**A search by minimum direct gap among crystals of space group Pmm2**

This search goes through 12 crystals of space group Pmm2 to find a minimum direct gap of 1.784 eV, within 0.070 eV. We calculate the minimum direct gap with LDA in VASP 6.6.1 for one crystal at a time. A relaxation with PBE precedes these calculations and supplies the structures. For every candidate, we already know the mean atomic mass, listed here:

| candidate | mean atomic mass (u) |
|---|---|
| NbAlPb2O6 | 63.0 |
| Ca2TiSnO6 | 34.3 |
| Ba2TiSnO6 | 53.7 |
| WSnO5 | 54.6 |
| SnHClO | 42.8 |
| ZrWO5 | 50.7 |
| LiTi2AlO6 | 22.6 |
| ZrTiSn2O6 | 47.3 |
| Sr2ZrTiO6 | 41.0 |
| Ca2ZrTiO6 | 31.5 |
| Sr2TiSnO6 | 43.8 |
| SrZr2SnO6 | 48.5 |

To choose among the candidates, the search uses what earlier results show for crystals of space group Pmm2, namely that a higher mean atomic mass mostly comes with a smaller minimum direct gap. The search starts with Ba2TiSnO6, whose minimum direct gap comes out as 2.182 eV. The result lies above the target. We therefore turn to NbAlPb2O6, whose mean atomic mass of 63.0 u is higher, and obtain 1.811 eV. With 1.811 eV, NbAlPb2O6 meets the target of 1.784 eV, and the search ends after two runs.